For SiC (zinc blende), we look for the share of Si replaced by W that gives a volume per atom of 11.8 Å³ within 0.1 Å³. The volume per atom is calculated with PET-OMat-S, using UPET 0.3.1. Only the following settings can be used in a run: 0, 25, 50, 75 and 100 %.

We start at 0 %. The result is 10.5 Å³.
The result of the first run, made at the edge of the range of settings, was below the target. This leaves settings on one side only. Of these, 50 % is run next, with the result 11.8 Å³.
This result is within the tolerance, and the search ends after two runs.